The task is to find, among 11 crystals that contain caesium, one whose volume per atom is 31.04 Å³ within 0.40 Å³. The volume per atom comes from vdW-DF-C09 calculations in SIESTA 5.4.2, run for one candidate at a time.

The mean atomic mass is already known for every candidate and is listed below.

```
candidate          structure  mean atomic mass (u)
CsKMgSe2               P-4m2                    71
CsKZnSe2               P-4m2                    79
CsKCdSe2               P-4m2                    88
Cs2IF                 P4/mbm                   103
CsYSe2                  R-3m                    95
CsH                CsCl type                    67
Cs2ClF                P4/mbm                    80
CsLaSe2                 R-3m                   107
Cs2ScAgCl6            P4/mmm                    63
CsScSe2                 R-3m                    84
CsPbBr3     cubic perovskite                   116
```

In earlier results for crystals that contain caesium, the mean atomic mass and the volume per atom mostly rise together. A higher mean atomic mass therefore points to a larger volume per atom, and that guides the choice. I started with CsScSe2 and got a volume per atom of 28.14 Å³. The last result lies below the target. Going to a higher mean atomic mass, the choice is CsYSe2 with 95 u, giving 31.18 Å³. With this result inside the tolerance, the search is complete after two runs.